# Finding the pressure at which Si2Ge2Sn (R3m) reaches a target minimum direct gap

The minimum direct gap of Si2Ge2Sn (R3m) should come to 0.545 eV, within 0.010 eV. Calculations in VASP 6.6.1 with r2SCANh show at which pressure this happens. Structure relaxation precedes these calculations and uses PBE. Runs are possible only at 0, 1, 2 and 4 GPa.

The first run, at 0 GPa, gives 0.466 eV. The first run sits at an end of the available range, and its value is too low. This leaves settings on one side only. The next run uses 2 GPa and gives 0.617 eV. A linear estimate places the target at about 1.0 GPa. Since 1 GPa is the nearest available setting, the next run uses it and gives 0.550 eV. This meets the target of 0.545 eV within the tolerance, and the search stops.